We look for a crystal among 14 crystals that contain gallium whose formation energy is -1.23 eV/atom, to within 0.05 eV/atom. Each candidate is calculated in turn, using PET-MAD-S 1.6 in UPET.

For every candidate, the mean atomic mass is known in advance. It is listed below.

```
candidate	structure	mean atomic mass (u)
Y3AlGaN5	Cm	43.35
AlGaIn2As4	Cm	78.25
Ga3In3Sb5P	Pm	99.45
GaIn3S4	I-42m	67.80
Ga5In3Sb8	P3m1	104.20
GaMo	P2_13	82.84
Zr10AlGaPb6	P-31m	125.12
GaInSbP	I2_12_12_1	84.32
AlGaSe2	I4/mcm	63.66
AlGa2In4As7	C2	82.15
Sc4GaN5	R3m	31.96
Al2GaIn5Sb2As6	Pm	86.93
ScAlGaN3	Imm2	30.61
Ga5In3As4N4	P3m1	65.55
```

Earlier results for crystals that contain gallium show that those with a higher mean atomic mass mostly have a higher formation energy. This trend guides the choice of candidates.

1. We start with Ga5In3As4N4. The calculation gives -0.06 eV/atom.
2. This is too high. A crystal with a lower mean atomic mass is next: ScAlGaN3, with 30.61 u. It gives -1.24 eV/atom.

This matches the target of -1.23 eV/atom within the tolerance. It is the crystal that was sought.